At which biaxial strain in the (001) plane does the mean nearest-neighbour distance of WMoO6 (P4mm) come to 1.7948 Å, within 0.0010 Å? Calculations with PBEsol, performed in VASP 6.6.1, are used to answer this. Only the following settings can be evaluated: -2.4, -1.6, -0.8 and 0 %.

At 0 %, the initial run gives 1.8166 Å. With the result too high, the next setting is chosen on the side indicated by physics: stretching a crystal usually moves its atoms apart. The run at −1.6 % returns 1.8016 Å. A straight line through the last two runs reaches the target at about −2.33 %. The nearest available setting is −2.4 %, which gives 1.7950 Å. This meets the tolerance, and the search is complete after three runs.